To identify which of 11 crystals that contain tellurium reaches a formation energy of −0.287 eV/atom, within 0.060 eV/atom, the candidates are calculated in turn with SevenNet-l3i5 in SevenNet 0.13.0.

For every candidate, the mean atomic mass is already available, as listed below.

```
candidate      structure  mean atomic mass (u)
Sr2TeSeO6             Pm                    48
Ga4TeSeO4           Cmmm                    55
CuAgGeTe3             Cm                   104
Mg4Te3Se            P3m1                    70
Cu2HgSiTeSeS2         Cm                    78
Sr2PtTeO6           C2/m                    59
Sc2GeTe3Se          Imm2                    89
InTlTeSe            Ima2                   131
Mg2Zn2HgTe5          R3m                   102
CuSbTeSe            P3m1                    98
PdTeSe              P3m1                   104
```

Earlier results for crystals that contain tellurium indicate that a higher mean atomic mass mostly comes with a higher formation energy, and the candidates are chosen with this in mind.

Ga4TeSeO4 is calculated first and yields −0.944 eV/atom.

The result falls short of the target, and a candidate with a higher mean atomic mass is therefore chosen, namely Cu2HgSiTeSeS2 (78 u). It yields −0.276 eV/atom.

The target is met by this crystal, so no further candidates are examined.